Control of the density of states near the Fermi level of ZrNi (Cmcm) by thickness of a film with (001) faces

We sought the thickness of a film with (001) faces at which the density of states near the Fermi level of ZrNi (Cmcm) reaches 0.89 states/eV per atom, within 0.01 states/eV per atom, using PBE calculations in GPAW. No setting other than 6.1, 8.1, 10.2 and 12.2 Å is accessible to the calculations.

The starting point was 6.1 Å, which gave 1.10 states/eV per atom. The search began at an extreme setting. That run gave a value above the target. All remaining candidates therefore lie on one side. The next run, at 8.1 Å, gives 0.96 states/eV per atom. The last step went the right way but not far enough, so the next run was at 12.2 Å, further on. It gave 0.87 states/eV per atom. With the target between the results at 8.1 Å and 12.2 Å, the next run was placed at 10.2 Å. It yielded 0.89 states/eV per atom. This meets the tolerance. In total, the search required four runs.